The question is at which thickness of a film with (110) faces the minimum direct gap of PbS (rock salt) comes to 2.6 eV, within 0.1 eV. It was answered by calculations with HSE06@PBE using GPAW. The geometries were taken from an earlier relaxation with PBEsol. Runs are restricted to the settings 4.2, 8.3, 12.5 and 16.7 Å.

Initially, a value of 1.4 eV was obtained at 16.7 Å. With the first run placed at the end of the range and its value found to be too low, the settings on one side were excluded. The calculation at 8.3 Å followed and gave 2.0 eV.

The change was in the correct direction but insufficient. A run at 4.2 Å, further along, gave 2.6 eV. The target of 2.6 eV was thus met within the tolerance, and no further runs were made.